### Which of the crystals that contain strontium has the mean nearest-neighbour distance we are after

Among 12 crystals that contain strontium, I looked for one with a mean nearest-neighbour distance of 2.580 Å, within 0.030 Å, calculating one at a time with WC in SIESTA 5.4.2.

Each candidate's mean atomic mass was known in advance:

```
candidate          structure  mean atomic mass (u)
Sr2CaS3                P-3m1                 51.92
SrCuSb              P6_3/mmc                 90.98
Sr2N                    R-3m                 63.08
SrZrO3                   R3m                 45.37
SrTiO3      cubic perovskite                 36.70
SrS                rock salt                 59.84
Sr3P2O8                 R-3m                 34.83
SrCaZr2O6              I-42m                 40.61
Sr2MgB2S6               C2/m                 37.59
SrPb3O4                Pm-3m                 96.65
SrZrHfPbO6             F-43m                 66.05
SrCaNb2O6             P4/mmm                 40.95
```

For crystals that contain strontium, previous results suggest that the mean atomic mass and the mean nearest-neighbour distance mostly rise together. Candidates with a higher mean atomic mass should therefore have a larger mean nearest-neighbour distance, and I chose on that basis.

1. SrCaZr2O6 came first and gave 2.172 Å.
2. Too low, so I picked Sr2N, whose mean atomic mass of 63.08 u is higher. Its result was 2.575 Å.

That puts it within the tolerance, so I stopped the search with this crystal.